Which of 11 crystals of four elements has a maximum zone-centre phonon frequency without LO shift of 414.3 cm⁻¹, within 20.0 cm⁻¹? I calculate the maximum zone-centre phonon frequency without LO shift candidate by candidate with PET-MAD-S 1.6 in UPET 0.3.1.

From earlier calculations I already have the mean nearest-neighbour distance for every candidate:

| candidate | structure | mean nearest-neighbour distance (Å) |
|---|---|---|
| InPb2SbO6 | P4/mmm | 2.15 |
| MgZn5Sn2Te8 | P3m1 | 2.70 |
| Hg2PbTeSe2 | Immm | 2.86 |
| Ga2InSbN2 | P3m1 | 2.12 |
| Ta5NbV2C8 | P2/m | 2.18 |
| V3W2MoSi3 | I4mm | 2.61 |
| CsNaGeH6 | F-43m | 1.93 |
| TaWSi3Ge | Cm | 2.63 |
| NbW2SiGe5 | Cm | 2.68 |
| VWSiC | Pmm2 | 2.23 |
| BaPd2GeP | P4mm | 2.71 |

Earlier results for crystals of four elements show that those with a larger mean nearest-neighbour distance mostly have a lower maximum zone-centre phonon frequency without LO shift. I use this to guide the choice of the next candidate.

The first candidate is InPb2SbO6, which gives 735.2 cm⁻¹. Too high. The next candidate has a larger mean nearest-neighbour distance: VWSiC (2.23 Å). The result is 682.1 cm⁻¹. A straight line through the last two results puts the target at a mean nearest-neighbour distance of about 2.63 Å. Among the remaining candidates, TaWSi3Ge comes nearest (2.63 Å). It gives 366.5 cm⁻¹. I estimate with a straight line through the last two results that the target lies at a mean nearest-neighbour distance of about 2.57 Å. The nearest remaining candidate, V3W2MoSi3 (2.61 Å), gives 378.3 cm⁻¹. Outcome: no crystal found. The window for the mean nearest-neighbour distance set by the results and the search rule runs from 2.23 Å to 2.61 Å, and I have no untried candidate inside it. Closest result: V3W2MoSi3, 378.3 cm⁻¹.